We look for the pressure at which AlN (wurtzite) has a maximum zone-centre phonon frequency without LO shift of 705.5 cm⁻¹, within 2.0 cm⁻¹, and run PBE calculations in CP2K 2026.2 to find it. We pick the answer from 0, 2, 4 and 8 GPa, because those are the only settings we can run.

Starting at 4 GPa, we obtain 722.7 cm⁻¹. Since the value is too high and one point gives no direction, we add a run at 0 GPa, which yields 706.9 cm⁻¹. With this result inside the tolerance, the search is complete.